### Among crystals of space group I-4m2: a crystal with a specified density

One candidate at a time, the density of 8 crystals of space group I-4m2 is calculated with LDA+U in SIESTA until one comes to 5.621 g/cm³ within 0.100 g/cm³.

The candidates are listed below with their mean atomic mass, which is already known.

```
candidate,mean atomic mass (u)
HfTiO4,48.39
Sn2CO2,56.29
Si2CO2,20.04
NbVBi2O8,57.48
BaSrCu4O4,54.31
Li2TiPbO4,41.62
Zr2TiSnO8,39.75
Ti2CO2,27.95
```

For crystals of space group I-4m2, earlier data link a higher mean atomic mass to a higher density in most cases, and this steers the selection.

A first calculation, for Ti2CO2, gives 3.828 g/cm³. Below target. Next is HfTiO4, whose mean atomic mass is higher, at 48.39 u. It returns 6.470 g/cm³. By a linear estimate, the target corresponds to a mean atomic mass of about 41.82 u. Of the remaining candidates, Li2TiPbO4 is closest at 41.62 u. Its result is 5.646 g/cm³. That matches the target of 5.621 g/cm³ within the tolerance, so this is the crystal looked for, found after three runs.